## Finding a wanted formation energy among crystals of space group P4/mmm that contain nitrogen

The search covers 13 crystals of space group P4/mmm that contain nitrogen, with the goal of a formation energy of -1.294 eV/atom to within 0.060 eV/atom. Candidates are calculated one by one with MACE-MPA-0 as implemented in MACE. From earlier calculations, the mean nearest-neighbour distance is known for every candidate. The values are shown below.

```
candidate	mean nearest-neighbour distance (Å)
TaCrN2	2.12
TaWN2	2.20
MgHf2IN3	2.28
ZrNbN2	2.26
HfTaN2	2.24
HfVCN	2.18
CeHfN2	2.40
ScBN2	2.09
NbSiCN	2.18
Hf2CN	2.27
LiAu2N	2.07
HfTiN2	2.20
InAlN2	2.21
```

For crystals of space group P4/mmm that contain nitrogen, earlier results show a general trend: where the mean nearest-neighbour distance is larger, the formation energy is mostly lower. This trend guides the choice.

1. Starting with Hf2CN, the search obtains a formation energy of -1.509 eV/atom.
2. This is too low, so the next candidate should have a smaller mean nearest-neighbour distance: ZrNbN2, with 2.26 Å. It gives -1.341 eV/atom.

That result is within the tolerance, so this is the crystal that was sought.